The aim is to find the pressure that gives Cs2NaAuCl6 (I4/mmm) a lattice parameter a of 7.197 Å, to within 0.020 Å. We run calculations with PBE in VASP to find it. The runs are limited to 0, 1.5, 3 and 6 GPa.

At 0 GPa, the first run gives 7.383 Å. The result was too high, so the setting had to change. From physics, pressure usually shortens the lattice parameters. This points to 3 GPa, which gave 7.062 Å. A linear estimate from the last two runs gives about 1.7 GPa. The closest setting we have is 1.5 GPa. The run there gives 7.186 Å. So the target of 7.197 Å is met within the tolerance. It took three runs.